Calculations with PBE, performed in PySCF, were used to establish at which thickness of a film with (11-20) faces the ionisation energy of Al2SbAs (R3m) came to 5.011 eV within a tolerance of 0.007 eV. The calculations were restricted to 6.3, 8.5, 10.6 and 12.7 Å, and no other settings were available.

The first run, at 6.3 Å, gave 5.119 eV. Because the opening run sat at an extreme of the range and its result exceeded the target, the search continued from the one side left open. Setting 10.6 Å was tried next and yielded 5.009 eV. As this was within the tolerance, the search stopped at that point.